The task is to pick out, from 10 crystals of space group R3m that contain ruthenium, a crystal whose elastic constant C13 is 64.27 GPa within 2.00 GPa. Candidates are run one after another with SevenNet-l3i5 in SevenNet. From previous calculations, the formation energy of each candidate is as follows.

```
candidate,formation energy (eV/atom)
Co2Ni2RuSi10,-0.438
Co2NiRu2,0.126
AlNiIrRu,-0.229
MgRuN2,-0.134
CoIrRu2Si8,-0.444
NiIrRu2Si8,-0.420
FeNiRu2Si8,-0.410
CoNiRu2Si8,-0.413
NiPtRu2Si8,-0.419
CoRuSi2Sb2,-0.293
```

For crystals of space group R3m that contain ruthenium, a higher formation energy has mostly gone with a lower elastic constant C13 in earlier results. This guides the choice here.

Run 1: CoRuSi2Sb2, with an elastic constant C13 of 108.62 GPa. The value is too high, so the next pick has a higher formation energy. MgRuN2, with −0.134 eV/atom, gives 100.97 GPa. Since the last result is too high, tried Co2NiRu2 (a higher formation energy, 0.126 eV/atom) and got 64.50 GPa. This crystal meets the target of 64.27 GPa. Search ended after three runs.